### Selecting from crystals that contain zirconium by formation energy

Target: a formation energy of −1.383 eV/atom, within 0.060 eV/atom, among 14 crystals that contain zirconium. Candidates are computed one by one using PET-OMat-S in UPET 0.3.1.

The mean nearest-neighbour distance of each candidate is known from earlier calculations and listed below.

```
candidate	structure	mean nearest-neighbour distance (Å)
Zr3HfN4	Pm-3m	2.290
Zr3Si2GeN8	Pm	1.863
ZrTiC2	P4/mmm	2.262
ZrHf2CN2	C2	2.276
ZrHfCo4Si4	C2/m	2.365
ZrWSi2Ge2	C2	2.624
Zr2HfNbSi4	Pm	2.575
Zr4HfN5	I4/m	2.271
ZrTi2TaSi8	C222	2.577
ZrHf3CN	Amm2	2.260
Zr2NbMoB8	Pmmm	2.028
ZrVN2	P3m1	2.168
ZrRuSi2	Pmc2_1	2.512
ZrFe6Ge4	R-3m	2.501
```

Following earlier results for crystals that contain zirconium, in which a larger mean nearest-neighbour distance mostly came with a higher formation energy, the choice is made accordingly.

1. The search begins with ZrHfCo4Si4, at −0.778 eV/atom.
2. Too high. Next is ZrVN2, with the smaller mean nearest-neighbour distance of 2.168 Å, giving −1.357 eV/atom.

That matches −1.383 eV/atom within tolerance, and this crystal is the one looked for, found after two runs.